Finding a crystal with a given minimum direct gap among crystals that contain lead

The target is a minimum direct gap of 2.29 eV, with a tolerance of 0.08 eV, and the candidates are 12 crystals that contain lead. Their minimum direct gap is calculated one by one with PBE in FLEUR MaX-R8.1. The crystal structures used here had been relaxed beforehand with PBEsol.

Each candidate's mean atomic mass is known from the outset and is listed below.

| candidate | mean atomic mass (u) |
|---|---|
| CaMoPb2O6 (Fm-3m) | 64.6 |
| Ba2HfPbO6 (P4/mmm) | 75.6 |
| NaPbI3 (cubic perovskite) | 122.2 |
| CaPbTe2 (R-3m) | 125.6 |
| SrZr2Nb2Pb2O12 (R-3m) | 55.9 |
| Pb5Te4S (I4/mmm) | 157.8 |
| CdPb2Te2Se (P3m1) | 143.5 |
| BePbSeS (R3m) | 81.8 |
| Pb3SeS2 (I4/mmm) | 127.4 |
| PbS (rock salt) | 119.6 |
| CdPb2SeS2 (P3m1) | 111.7 |
| ZrTiPb2O6 (R3m) | 64.9 |

For crystals that contain lead, it is known from earlier results that the mean atomic mass and the minimum direct gap mostly move in opposite directions: those with a higher mean atomic mass tend to have a smaller minimum direct gap. This served as a guide in choosing. As a starting point, Pb5Te4S is calculated, giving a minimum direct gap of 0.35 eV. This is too low, so a crystal with a lower mean atomic mass is tried next: Ba2HfPbO6, whose mean atomic mass is 75.6 u. It gives 0.86 eV. Since the result lies below the target, the next candidate should have a lower mean atomic mass. This is SrZr2Nb2Pb2O12, with 55.9 u, and its calculation gives 2.28 eV. Since this lies within the tolerance, the crystal in question is the one sought, and the search stops after three runs.